Biaxial strain in the (001) plane as a handle on the volume per atom of CuRh2Sn (Heusler)

In this exercise, the biaxial strain in the (001) plane is varied until the volume per atom of CuRh2Sn (Heusler) lies within 0.020 Å³ of 15.045 Å³. The volume per atom is calculated with r2SCAN in VASP. Runs can only be set up at the following settings: 0, +1.2, +2.4 and +3.6 %.

Starting at 0 %, the result is 14.627 Å³.

So far the result is too low, and it is known that stretching a crystal usually gives it more volume. The search therefore continues with +1.2 % and obtains 14.746 Å³.

From a linear estimate based on the last two runs, the target lies near +4.2 %. The closest setting we can use is +3.6 %, giving 15.049 Å³.

Since this is within the tolerance, no further runs are needed. In total the search took three runs.